Which of 13 films that contain selenium has a surface energy of 0.252 J/m², to within 0.020 J/m²? We calculate the surface energy with PET-MAD-S 1.6+D3(BJ) in UPET 0.3.1, one candidate at a time.

We start from values of mean nearest-neighbour distance that were already calculated for every candidate:

```
candidate	crystal structure	film	mean nearest-neighbour distance (Å)
PdPtSe2S2(001)	P2_1/c	8.4 Å	2.2754
Sb2Te2Se(010)	C2/m	4.2 Å	2.6575
Zn3Se2S(11-20)	P3m1	6.0 Å	2.3316
AlGaSe3(010)	Cm	7.6 Å	2.3666
Bi2SeO2(101)	I4/mmm	7.4 Å	2.3059
MgZn4SeS4(11-20)	R3m	3.9 Å	2.2744
Zn5TeSeS3(100)	Imm2	8.0 Å	2.3270
InCuSe2(110)	I-42d	6.2 Å	2.4066
GaAgSe2(110)	I-42d	8.6 Å	2.4224
Zn3TeSeS(010)	Cm	4.1 Å	2.3311
Sc2SeC(11-20)	P3m1	5.7 Å	2.1908
InAgSe2(110)	I-42d	10.9 Å	2.5693
Zn2TeSe(11-20)	R3m	6.3 Å	2.4478
```

To choose the next candidate, we use a trend seen in earlier results for films that contain selenium: where the mean nearest-neighbour distance is larger, the surface energy is mostly lower. First we calculate Bi2SeO2(101) and find 0.657 J/m². Since we are above the target, we choose a crystal with a larger mean nearest-neighbour distance. InAgSe2(110), at 2.5693 Å, gives 0.457 J/m². This is too high, so we turn to a crystal with a larger mean nearest-neighbour distance: Sb2Te2Se(010), whose mean nearest-neighbour distance is 2.6575 Å. It gives 0.254 J/m². The search is finished, since this crystal comes close enough to 0.252 J/m². It took three runs.